## Screening crystals of space group R3 for a target minimum direct gap

Among 14 crystals of space group R3, we search for one with a minimum direct gap of 4.602 eV within 0.100 eV, calculating each candidate separately with PW91 in GPAW. These values were computed on structures relaxed beforehand with PBE.

The table gives the known mean atomic mass of the candidates.

| candidate | mean atomic mass (u) |
|---|---|
| KLiNb2O6 | 33 |
| ScGa3O6 | 35 |
| Sc3GaO6 | 30 |
| HfAg2WS6 | 77 |
| GaIn3O6 | 51 |
| Li2TaPO6 | 32 |
| ZrTiZn2O6 | 37 |
| Al3GaO6 | 25 |
| Li2TaAsO6 | 37 |
| LiNb2AgO6 | 40 |
| Li2TaSbO6 | 41 |
| Si3Ge3N8 | 30 |
| NaLiNb2O6 | 31 |
| LuAlGa2O6 | 44 |

For crystals of space group R3, a higher mean atomic mass mostly goes with a smaller minimum direct gap, as earlier results show. We use this to choose. For Sc3GaO6, the first candidate, the result is 4.318 eV. To bring the value up, the next candidate has a lower mean atomic mass: Al3GaO6 (25 u). It returns 4.628 eV. Here we have found the crystal in question, and no further run is needed.